The question is at which thickness of a film with (10-10) faces the electron affinity of InSb (wurtzite) reaches 3.92 eV, within 0.02 eV. Calculations with LDA in VASP 6.6.1 answer it. Runs are possible only at the following settings: 3.9, 7.9, 11.8 and 15.7 Å.

The first setting is 15.7 Å. It yields 4.30 eV. Run 1 used the outermost setting. The value was above the target. Settings past this end do not exist. The search therefore continues inward with 7.9 Å. This run gives 4.13 eV. The direction was right. The step was too short. A run at 3.9 Å follows and gives 3.91 eV. This lies within the tolerance. The search ends after three runs.